At which biaxial strain in the (001) plane does the minimum direct gap of Cu2B2SeS3 (C2) come to 1.523 eV, within 0.006 eV? Calculations with PBEsol in VASP answer this. No values are stored for settings other than -2, -1, 0, +1 and +2 %.

The search opens with a run at 0 %, which gives 1.472 eV.

Too low so far. A single point cannot tell which way the value moves, so another run is made at -1 %, giving 1.440 eV.

A linear estimate from the previous two runs gives about +1.6 %. Next comes +2 %, the nearest available setting, with 1.519 eV.

With the target of 1.523 eV met within the tolerance, the search ends.